### Choice of biaxial strain in the (001) plane for a target volume per atom of MgZn2O3 (Cmc2_1)

The volume per atom of MgZn2O3 (Cmc2_1) should reach 12.06 Å³, within 0.03 Å³. The biaxial strain in the (001) plane needed for this is found by PET-MAD-S 1.6 calculations in UPET. Results can be obtained for -3, -1.5, 0, +1.5 and +3 %, but not for intermediate or other settings.

At 0 %, the first run yields 11.80 Å³. As the value is too low and stretching a crystal usually gives it more volume, the next run uses +1.5 %. The result is 11.96 Å³. A linear estimate from the last two runs gives about +2.4 %. The closest setting available is +3 %, which yields 12.06 Å³. This satisfies the target within tolerance, and the search ends.